The question was which of 14 films that contain phosphorus had an electron affinity of 5.3 eV, within 0.1 eV. We calculated the electron affinity one candidate at a time, with LDA in SIESTA 5.4.2. All the crystal structures had been relaxed beforehand with PBEsol, and those were the structures the calculations used. Earlier calculations had already given us the band gap of all the candidates. They are listed here.

| candidate | crystal structure | film | band gap (eV) |
|---|---|---|---|
| CaLiP(10-10) | P-62m | 12.0 Å | 1.195 |
| GaInP2(11-20) | P3m1 | 6.0 Å | 1.007 |
| GaBP2(11-20) | P3m1 | 3.5 Å | 1.187 |
| NaLi5P2(11-20) | P3m1 | 8.6 Å | 1.002 |
| In5As3P2(11-20) | R3m | 8.5 Å | 1.056 |
| ZnGeAsP(11-20) | R3m | 3.9 Å | 1.138 |
| AlGa4P5(11-20) | R3m | 7.7 Å | 1.124 |
| InB2P3(100) | Imm2 | 6.8 Å | 0.672 |
| NaPN2(110) | I-42d | 8.8 Å | 2.852 |
| Ga2InP3(100) | I-4m2 | 5.9 Å | 0.215 |
| In2AsP(11-20) | R3m | 10.6 Å | 0.907 |
| Na2PS3(110) | C2/m | 11.1 Å | 2.749 |
| Al2GaP3(100) | I-4m2 | 5.8 Å | 0.334 |
| Ga2AsP(11-20) | R3m | 5.9 Å | 0.223 |

Earlier results for films that contain phosphorus showed that those with a larger band gap mostly had a smaller electron affinity. We used that to guide the choice. Our first calculation was for AlGa4P5(11-20) and gave an electron affinity of 4.3 eV. Since the result was below the target, we moved to a smaller band gap and took Al2GaP3(100) (0.334 eV), which gave 5.3 eV. That matched the target of 5.3 eV, and the search ended after two runs.